Among 13 crystals that contain nickel, we look for a transverse speed of sound of 1.0 km/s, with a tolerance of 0.1 km/s. The transverse speed of sound is calculated with PET-OMat-S in UPET, one crystal after another.

The table below lists the volume per atom of each candidate, taken from earlier calculations.

| candidate | volume per atom (Å³) |
|---|---|
| NiSe (zinc blende) | 18.8 |
| CoNi2Cu2 (R3m) | 11.1 |
| Al5NiRh4 (P4/m) | 13.3 |
| Fe2Co3Ni2Pt (Pmmm) | 11.7 |
| Mn2NiAu (P4/mmm) | 14.3 |
| NiCu7 (Fm-3m) | 11.6 |
| Co2NiIr (P3m1) | 12.1 |
| MnNi3 (Cu3Au type) | 11.2 |
| Ni3PdSi4 (Pm) | 12.9 |
| Ni2PdPt2 (Cm) | 13.8 |
| CdNi2O4 (I4_1/a) | 11.5 |
| NiIrRu2 (P3m1) | 13.4 |
| Fe6Co5Ni (Cmmm) | 11.5 |

The choice is guided by a trend seen in earlier results for crystals that contain nickel: a larger volume per atom mostly means a lower transverse speed of sound. The first candidate is NiCu7, and its transverse speed of sound comes out as 2.5 km/s. Since the value is too high, we move to NiSe, which has a larger volume per atom (18.8 Å³). The result is 1.0 km/s. This crystal meets the target of 1.0 km/s, so the search stops after two runs.